We look for the biaxial strain in the (0001) plane at which Al2PN (P3m1) has an in-plane stress of -3.40 GPa, within 0.50 GPa. The runs use PBEsol in Quantum ESPRESSO 7.5. We can only run the calculations at -2, -1, +1 and +2 %.

First run: -2 %, giving -4.57 GPa. The value so far is too low. Since more stretching needs more tensile stress, the next setting is +1 %. It gives 2.27 GPa. At -2 % and +1 % the value is on opposite sides of the target. A run at -1 % gives -2.01 GPa. We found no setting within the tolerance. The target of -3.40 GPa lies between the values for -2 % and -1 %. Of these, -2 % is closer, at -4.57 GPa. Interpolating between the two gives roughly -1.5 %.